Among 12 crystals of three elements, one is sought whose band gap is 0.6 eV within 0.1 eV. Calculations with PBE in GPAW are run on one candidate after another. All structures had been relaxed with PBEsol before these calculations.

For guidance, here is the known mean atomic mass of each candidate.

| candidate | mean atomic mass (u) |
|---|---|
| ZrSi5N8 (I-4) | 24.6 |
| MnHgS2 (Cm) | 79.9 |
| Ga2PCl (R-3m) | 51.5 |
| RuOsP4 (P2_1/c) | 69.2 |
| Nb2W2C3 (I4/mmm) | 84.2 |
| Al2SnO5 (Pnma) | 31.6 |
| Fe6CoPt (P4/mmm) | 73.6 |
| ZrHfN2 (P3m1) | 74.4 |
| KCdAs (P4/nmm) | 75.5 |
| SiGe3O8 (C2/m) | 31.2 |
| ZrWO5 (I4mm) | 50.7 |
| CdSnP2 (R3m) | 73.3 |

We can use a trend seen before in crystals of three elements: a higher mean atomic mass mostly comes with a smaller band gap. It points to the next candidate.

For SiGe3O8, the first candidate, the calculation gives 2.3 eV. That is above the target. A crystal with a higher mean atomic mass should help, so RuOsP4 (69.2 u) is next, giving 0.7 eV. That matches 0.6 eV within the tolerance, so this is our crystal.